Calculations with GLLB-SC in GPAW 26.7.0, made one candidate at a time, are used to find which of 8 crystals that contain beryllium reaches an effective hole mass of 1.25 mₑ, within 0.02 mₑ. Before any of these values were calculated, the structures were relaxed using r2SCAN.

Previous calculations supply the minimum direct gap of all the candidates, gathered in the table below.

```
candidate       structure  minimum direct gap (eV)
Be2SiSnP4             I-4                     1.97
Be3Cd3SeS5           P3m1                     3.03
BeCd5SeS5              Cm                     2.43
BeCd2Se3             P3m1                     1.90
Zn2BeHg3Te6            Cm                     0.54
BePb2SeS2            P3m1                     2.30
ZnBe5Cd3Hg3S12       P31m                     1.85
BeO              P4_2/mnm                    10.95
```

The choice is guided by what earlier results show for crystals that contain beryllium: those with a larger minimum direct gap mostly also have a larger effective hole mass. For Be2SiSnP4, the first crystal calculated, the effective hole mass is 0.29 mₑ. That is too low, so the next candidate should have a larger minimum direct gap: BeO, with 10.95 eV. It gives 1.26 mₑ. This crystal is the one the search set out to find.